This search determines the pressure that gives YTaO4 (P-4m2) a lattice parameter c of 5.209 Å within 0.010 Å. Each run is a PBE calculation in GPAW. The available settings are limited to 0, 4, 8, 12 and 16 GPa.

The search begins at 0 GPa, which gives 5.412 Å. The value so far is too high. Since pressure usually shortens the lattice parameters, the next setting is 4 GPa, which gives 5.349 Å. The linear estimate from the last two runs is about 12.9 GPa. The closest setting that can be run is 12 GPa, and it gives 5.247 Å. The last two runs define a straight line that meets the target at about 15.0 GPa. Running at the nearest available setting, 16 GPa, gives 5.206 Å. The value falls inside the tolerance, which ends the search.